At which strain along [001] under uniaxial stress does the density of FeNiPdPt (Pmmm) reach 12.685 g/cm³, within 0.007 g/cm³? Calculations with PBE in GPAW 26.7.0 answer this. Only the values -2, -1, 0, +1 and +2 % can be sampled in the calculations.

The first run, at 0 %, gives 12.616 g/cm³. The value so far is too low. We know that stretching a crystal usually lowers its density. The next run therefore used −2 %. It gave 12.682 g/cm³. This meets the target of 12.685 g/cm³ within the tolerance. The search ends.